Matching a wanted minimum direct gap within crystals that contain nitrogen

Among 12 crystals that contain nitrogen, I looked for one with a minimum direct gap of 2.22 eV, within 0.07 eV. I calculated the minimum direct gap with PBEsol in Quantum ESPRESSO, one candidate at a time. The structures used here had already been relaxed with PBE.

The table below gives the known mean atomic mass of every candidate.

| candidate | mean atomic mass (u) |
|---|---|
| Ti2N2O (Cc) | 27.95 |
| Ca3Ga2N4 (C2/c) | 35.08 |
| CaMgZnN2 (P2/c) | 31.56 |
| AlB5N6 (P3m1) | 13.76 |
| Sc2InBN4 (P3m1) | 33.95 |
| Sc2Al3BN6 (P3m1) | 22.14 |
| CsRbHf2Cu2N4 (I-42m) | 75.85 |
| Ge3N4 (Fd-3m) | 39.13 |
| Ga3In4BN8 (Pm) | 49.46 |
| Y2InN3 (P-3m1) | 55.78 |
| Si5GeN8 (R-3m) | 23.22 |
| Y4Sc2GaInN8 (Pm) | 46.38 |

The choice of candidates follows earlier results for crystals that contain nitrogen: there, those whose mean atomic mass is higher mostly have a minimum direct gap that is smaller.

The search began with Sc2Al3BN6, which gave a minimum direct gap of 2.42 eV.

Since the result was too high, the next candidate needed a higher mean atomic mass. I chose Si5GeN8, with 23.22 u, and got 2.27 eV.

That matches the target of 2.22 eV within the tolerance, which makes this crystal the one sought. The search took two runs.